**Tuning the share of Cd replaced by Zn to reach a chosen lattice parameter a for MgCdTe2 (R3m)**

Task: find the share of Cd replaced by Zn that gave MgCdTe2 (R3m) a lattice parameter a of 4.5391 Å, to within 0.0090 Å. The calculations were done with PBEsol in VASP 6.6.1. Only 0, 25, 50, 75 and 100 % were open to calculation, so the answer had to be chosen from among these values.

We began at 0 % and obtained 4.5782 Å.
With the first run at the end of the available range and its result too high, every remaining candidate lay on one side. We took 25 % next and obtained 4.5373 Å.
With 4.5373 Å at 25 %, the target of 4.5391 Å was met after two runs.
Interpolated between the runs, the value of 4.5391 Å itself corresponded to about 23.9 %.